Determination of the biaxial strain in the (100) plane that yields a prescribed minimum direct gap in MgZnO2 (Pmma)

Calculations with LDA (VWN) in FLEUR MaX-R8.1 are used to find the biaxial strain in the (100) plane for which MgZnO2 (Pmma) attains a minimum direct gap of 2.30 eV, to within 0.01 eV. The geometries used here had been obtained beforehand by relaxation with PBE+D3(BJ). The settings considered here are restricted to -2, -1, 0, +1 and +2 %.

The first run, at 0 %, yields 2.34 eV. The result exceeds the target. A second run, at -2 %, is needed to establish the direction, and it gives 2.42 eV. A linear estimate from the last two runs places the target near +1.0 %. The closest setting available is +1 %, and it yields 2.30 eV. The result is therefore sufficiently close to the target of 2.30 eV, and no further runs were needed.